A target effective electron mass among crystals that contain indium

We look for a crystal among 11 crystals that contain indium whose effective electron mass is 0.53 mₑ, to within 0.02 mₑ. Each candidate is calculated in turn, using PBE in Quantum ESPRESSO. Before these calculations, all structures had been relaxed with PBEsol. Earlier calculations give the minimum direct gap for every candidate. The following table lists them.

| candidate | minimum direct gap (eV) |
|---|---|
| Al2GaInS6 (P-3m1) | 1.1 |
| Al2InSb3 (P3m1) | 0.7 |
| Al2InN3 (Cmc2_1) | 2.3 |
| In4SeS3 (Pm) | 1.4 |
| Sc3InN4 (R-3m) | 1.7 |
| In2Si2O7 (C2/m) | 3.0 |
| GaInO3 (Cm) | 1.6 |
| AlGaIn2N4 (P3m1) | 0.6 |
| GaIn2BiO6 (R3) | 2.5 |
| Al2GaInO6 (R3) | 3.2 |
| AlIn2SbP2 (Imm2) | 0.3 |

The choice of candidates follows a trend seen in earlier results for crystals that contain indium. In these, a larger minimum direct gap usually comes with a larger effective electron mass.

The first candidate is Sc3InN4. Its effective electron mass comes out as 0.43 mₑ. The value is below the target. The next candidate needs a larger minimum direct gap. GaIn2BiO6 has 2.5 eV and gives 0.54 mₑ. This crystal fulfils the target of 0.53 mₑ. The search is complete.